Screening of crystals that contain magnesium for a specified band gap

To determine which of 11 crystals that contain magnesium has a band gap of 2.02 eV (tolerance 0.10 eV), successive r2SCAN+rVV10 calculations were performed in the unnamed code, one candidate at a time.

Prior calculations have established the formation energy of all the candidates, and we summarise them as follows.

| candidate | structure | formation energy (eV/atom) |
|---|---|---|
| MgCd3Co2O6 | P31m | -1.3880 |
| MgSn3O4 | P4mm | -1.6752 |
| MgNb2S4 | Pnnm | -1.5335 |
| MgBe3O4 | I-42m | -2.8859 |
| Sr3MgFe2O6 | P4/mmm | -2.4271 |
| BaMg2As2 | P-3m1 | -1.1528 |
| Mg4Bi2O | I4/mmm | -0.9842 |
| MgMnW2O8 | P2 | -2.5209 |
| Cs2MgPbBr6 | Pmm2 | -1.8355 |
| Mg4SiGeSn2O12 | R3 | -2.4887 |
| MgGa2Se4 | R-3m | -0.9137 |

The selection relied on a trend seen in earlier results for crystals that contain magnesium, in which a higher formation energy usually accompanies a smaller band gap. Mg4SiGeSn2O12 was calculated first, with a band gap of 3.70 eV. The result lies above the target. The next candidate, Cs2MgPbBr6, has a higher formation energy (-1.8355 eV/atom) and gave 2.34 eV. Linear estimation from the two most recent results points to a formation energy of about -1.6818 eV/atom. Among the remaining crystals, MgSn3O4, with -1.6752 eV/atom, is closest and gave 1.16 eV. The search was therefore concluded without a match. The results, taken together with the guiding rule, place the formation energy of the sought crystal between -1.8355 eV/atom and -1.6752 eV/atom, whereas no remaining candidate lies in that interval. Of the crystals examined, Cs2MgPbBr6 came nearest, with 2.34 eV.